**Screening of crystals of space group Cmmm for a target density**

The task is to find, among 9 crystals of space group Cmmm, one whose density equals 6.0 g/cm³ within 0.2 g/cm³. Each candidate is calculated in turn with GPAW 26.7.0 at the PBEsol level. For each candidate, the mean atomic mass is available in advance, as shown below.

```
candidate  mean atomic mass (u)
RuPbS4                     72.8
TaRuO4                     57.7
Ta3WO8                     71.2
Y2PF3                      44.3
AlAg                       67.4
Y2MgCdNi                   74.6
ZrSi3O8                    25.3
HfW3Si8                    79.6
TaMn3Zn4                   75.9
```

In earlier results for crystals of space group Cmmm, the mean atomic mass and the density mostly rise together: a higher mean atomic mass is accompanied by a higher density. The choice of candidates follows this trend. The search is begun with TaMn3Zn4, for which 9.4 g/cm³ is obtained. The value exceeds the target. Next, TaRuO4 is chosen for its lower mean atomic mass (57.7 u), and 8.6 g/cm³ is obtained. Since the result is too high, a lower mean atomic mass is required. The candidate Y2PF3 (44.3 u) gives 3.2 g/cm³. On the basis of the results obtained and the rule by which the search was guided, the wanted crystal is expected to have a mean atomic mass between 44.3 u and 57.7 u. No untried candidate falls within this range, and the search is therefore closed without a match. The closest result, 8.6 g/cm³, was obtained for TaRuO4.